The formation energy of BeCu2GeTe4 (I-4) as a function of share of Te replaced by Se

At which share of Te replaced by Se does the formation energy of BeCu2GeTe4 (I-4) come to -0.3759 eV/atom, to within 0.0100 eV/atom? This question is addressed through HSE06 calculations carried out in VASP 6.6.1. The runs are restricted to 0, 25, 50, 75 and 100 %, and no other settings are available.

The initial run was made at 75 % and produced -0.4433 eV/atom. This value is too low, and a single run does not show in which direction to proceed. A second run was therefore made at 25 %, giving -0.3290 eV/atom. On a straight-line estimate through the last two results, the target lies at about 46 %. The next run was therefore made at 50 %, the nearest possible setting, and gave -0.3758 eV/atom. The result is within the tolerance, so no further runs are required.